Using PBEsol in the unnamed code, we went through 13 crystals that contain nitrogen one candidate at a time, looking for one with a density of 6.29 g/cm³, within 0.20 g/cm³.

For guidance we list the known mean atomic mass of each candidate:

```
candidate          mean atomic mass (u)
Ti2CN (P4/mmm)                       30
Sc2In2BN5 (Cm)                       40
HfNb3N4 (Pm-3m)                      64
ZrTi2VN2 (Amm2)                      44
W6MoN7 (P-6m2)                       93
Sc3In2N5 (Immm)                      43
YScAl2In2N6 (Pm)                     42
Sc2InN3 (P-3m1)                      41
MgGeSbN (P3m1)                       58
Mg2SiSnN4 (P2_1)                     31
CrRu3N4 (P-6m2)                      51
Mo2PN (P-6m2)                        59
Ga2In4Sb5N (P3m1)                   102
```

We are guided by earlier results for crystals that contain nitrogen, in which a higher mean atomic mass mostly came with a higher density.

Calculating W6MoN7 first, we find a density of 15.32 g/cm³. This is too high, so we turn to a crystal with a lower mean atomic mass: Mg2SiSnN4, whose mean atomic mass is 31 u. It gives 4.29 g/cm³. From a linear estimate based on the last two results, the target corresponds to a mean atomic mass near 42 u. The closest remaining candidate is YScAl2In2N6 (42 u), which yields 6.18 g/cm³. This meets the target of 6.29 g/cm³ within the tolerance, so the search ends with this crystal.